Here we look for a crystal with an extinction coefficient at 589 nm of 1.398, within 0.080, among 12 crystals of four elements. One candidate at a time is calculated with PBEsol using GPAW.

Earlier calculations give the band gap of each candidate, listed in the table below.

```
candidate           band gap (eV)
Cu2ZnSnS4 (Ama2)             0.00
Cu2HgSnTe4 (I-4)             0.00
ZnBePb2As4 (I-42m)           0.00
Mg2SiSnAs4 (I-4)             1.03
Cu2HgSnSe4 (I-4)             0.00
Ba2BiSbO6 (R-3)              1.81
TaRuPb2O6 (P4/mmm)           0.00
ZnCdW2Se8 (P2)               0.00
AlAg2BS4 (I-4)               2.00
Cu2HgSnS4 (I-4)              0.00
K2TaNbO6 (R3m)               2.08
TaFePb2O6 (P4/mmm)           0.00
```

What do earlier results for crystals of four elements tell us? Mostly, a larger band gap goes together with a lower extinction coefficient at 589 nm, and we will let this guide the choice.

1. To start, we calculate Cu2HgSnSe4 and obtain 1.520.
2. That is too high, so next is a crystal with a larger band gap: Mg2SiSnAs4, at 1.03 eV. It gives 1.408.

Here we have found the crystal we wanted, after two runs.